Among 8 crystals of space group Pmmm that contain nickel, we look for one whose lattice parameter b lies within 0.01 Å of 3.48 Å. The calculations use the chgnet package at the CHGNet 0.3.0 level, one candidate at a time. The table below gives the known mean atomic mass of every candidate.

| candidate | mean atomic mass (u) |
|---|---|
| Fe3CoNi2 | 57.31 |
| MnFeNi3Pd3 | 75.77 |
| In6Ni5Ag | 90.85 |
| Fe2Co3Ni3 | 58.07 |
| Co2NiIr | 92.19 |
| Fe2Co3Ni2Pt | 75.12 |
| FeCoNiPd | 69.97 |
| MnCoNi2 | 57.81 |

Earlier results for crystals of space group Pmmm that contain nickel show that those with a higher mean atomic mass mostly have a larger lattice parameter b, and this guides the choice of the next candidate.

For the first candidate, FeCoNiPd, the result is 3.59 Å. The result lies above the target. We therefore move to a lower mean atomic mass and try MnCoNi2 (57.81 u), which gives 3.60 Å. Against the rule of thumb, MnCoNi2 takes the value further from the target. Clearly the mean atomic mass is not all that matters, and the search goes on. As the value exceeds the target, a crystal with a lower mean atomic mass is chosen next. This is Fe3CoNi2, at 57.31 u, and the result is 3.48 Å. This is the crystal the search was looking for, so it ends here.